The search covers 13 crystals of space group R-3m that contain selenium and seeks a lattice parameter a of 3.969 Å, within 0.020 Å. Each step is one vdW-DF-cx calculation in SIESTA.

Already known for every candidate is its mean atomic mass:

| candidate | mean atomic mass (u) |
|---|---|
| Sc2Te2Se | 84.82 |
| MgIn2Se4 | 81.40 |
| NaBiSe2 | 97.48 |
| MgHgSe2 | 95.71 |
| SnSe2 | 92.22 |
| Ge2TeSe | 87.96 |
| MgCdSe2 | 73.66 |
| LiBiSe2 | 93.47 |
| ScCuSe2 | 66.61 |
| Sn2TeSe | 111.00 |
| Pb2SeS | 131.36 |
| MgZnSe2 | 61.91 |
| Ga2Te2Se | 94.72 |

For crystals of space group R-3m that contain selenium, a higher mean atomic mass has mostly gone with a larger lattice parameter a in earlier results, and the choice follows this.

The first candidate is MgIn2Se4. Its lattice parameter a comes out as 4.104 Å. The result is above the target. A lower mean atomic mass is needed, so ScCuSe2 (66.61 u) comes next and gives 3.913 Å. Drawing a straight line through the last two results gives a mean atomic mass of about 70.95 u. The closest remaining crystal is MgCdSe2, at 73.66 u, with 3.962 Å. This crystal meets the target 3.969 Å, and the search ends.